TiCrBr2O2 (Pmm2), maximum atomic spin moment. Want 2.521 μB, within 0.006 μB. Will scan biaxial strain in the (001) plane. rVV10 calculations in the unnamed plane-wave code. The available settings are -3, -2, -1 and 0 %. Nothing in between can be run.

First calculation at -1 % gives 2.537 μB.

Too high. One run does not show which way to go. Second run at -3 %: 2.480 μB.

From a straight line through the last two results: about -1.6 %. Nearest setting, -2 %, gives 2.508 μB.

No setting meets the target. The target of 2.521 μB lies between the results for -2 % and -1 %. Neither result is within the tolerance. The closest is -2 %, with 2.508 μB. A straight line between the two results reaches 2.521 μB at about -1.6 %.